Screening crystals that contain gallium for a specified band gap

The target is a band gap of 2.584 eV, within 0.100 eV, among 10 crystals that contain gallium. Calculations with r2SCAN in the unnamed plane-wave code were done for one candidate at a time. Earlier calculations give the mean nearest-neighbour distance for every candidate, as shown in the following table.

```
candidate,mean nearest-neighbour distance (Å)
GaPt3 (Cu3Au type),2.763
Sc4GaN5 (I4/mmm),2.178
Ga2InP3 (C222),2.401
ScAl2Ga3N6 (P3m1),1.933
AlGa4N5 (I-4m2),1.930
Al2GaInSbP3 (P1),2.418
GaNiAs (half-Heusler),2.460
HfTiGaCuO6 (R3),1.938
Sc3GaN4 (I4/mmm),2.198
HfZn3AlGa2 (C2/m),2.749
```

Earlier results for crystals that contain gallium show that those with a larger mean nearest-neighbour distance mostly have a smaller band gap, and this was used to guide the choice of candidates.

1. First, HfTiGaCuO6 was calculated, and the result is 1.203 eV.
2. Since the result is too low, I moved to AlGa4N5, whose mean nearest-neighbour distance is smaller at 1.930 Å, and this gives 2.584 eV.

This is within the tolerance, so this crystal is the one that was being looked for.